Searching films that contain aluminium for a chosen electron affinity

Out of 8 films that contain aluminium, which one comes to an electron affinity of 4.02 eV, within 0.03 eV? We check the candidates one after another with HSE06 in VASP 6.6.1. The atomic positions and cell shapes come from an earlier relaxation with PBE. We can start from earlier results, which give the following values of band gap for the candidates.

| candidate | crystal structure | film | band gap (eV) |
|---|---|---|---|
| Al3SbAsP(010) | Imm2 | 4.1 Å | 2.10 |
| Al2AsP(11-20) | P3m1 | 7.9 Å | 2.51 |
| AlGa2SbAs2(11-20) | P3m1 | 10.4 Å | 1.32 |
| Al5B5Sb2As8(11-20) | – | 9 Å, Sb at the surface | 1.03 |
| Al4InAs2P3(010) | Cm | 8.0 Å | 2.05 |
| AlSb(110) | zinc blende | 15.4 Å | 1.23 |
| Al2InAs2P(100) | Imm2 | 4.1 Å | 2.60 |
| Al2CS(11-20) | R3m | 5.2 Å | 0.76 |

The choice is guided by a pattern seen earlier in films that contain aluminium. Those whose band gap is larger mostly have a smaller electron affinity.

1. The first candidate is Al4InAs2P3(010), with an electron affinity of 3.91 eV.
2. The result is below the target, so we turn to a crystal with a smaller band gap, namely AlGa2SbAs2(11-20) (1.32 eV), which gives 3.97 eV.
3. That is too low, so the next pick has a smaller band gap: AlSb(110), at 1.23 eV. It gives 4.03 eV.

With this result, the search is over: this is the crystal we wanted, found after three runs.